Which of the crystals of space group Pm-3m that contain oxygen meets a set shear modulus

The target was a shear modulus of 44 GPa, within 2 GPa, among 14 crystals of space group Pm-3m that contain oxygen. Calculations used PBEsol in the unnamed code, one candidate at a time. Each candidate's formation energy, as obtained in earlier calculations, is given in the following table.

| candidate | formation energy (eV/atom) |
|---|---|
| SrPb3O4 | −1.446 |
| Sc3ZnO | −1.478 |
| La3MgO | −1.238 |
| Ti4O | −1.181 |
| Cd4S3O | −0.568 |
| Sc3InO | −1.586 |
| La3ScO | −1.175 |
| Sr3NiO4 | −2.004 |
| Y3InO | −1.535 |
| La3InO | −1.487 |
| Ce3ZrO8 | −3.465 |
| Sc3AlO | −1.542 |
| Y3GaO | −1.506 |
| La3YO | −1.186 |

Among crystals of space group Pm-3m that contain oxygen, a higher formation energy had mostly gone with a lower shear modulus in earlier results. The search used this as a guide, within crystals of space group Pm-3m that contain oxygen only. The first candidate was La3MgO, with a calculated shear modulus of 34 GPa. Since the value fell short of the target, Sc3AlO was chosen for its lower formation energy of −1.542 eV/atom. Its result was 71 GPa. The last two results, joined by a straight line, pointed to a formation energy of about −1.320 eV/atom. Among the remaining crystals, SrPb3O4 was closest at −1.446 eV/atom, giving 44 GPa. It matched 44 GPa within the tolerance, which identified it as the crystal looked for. The search took three runs.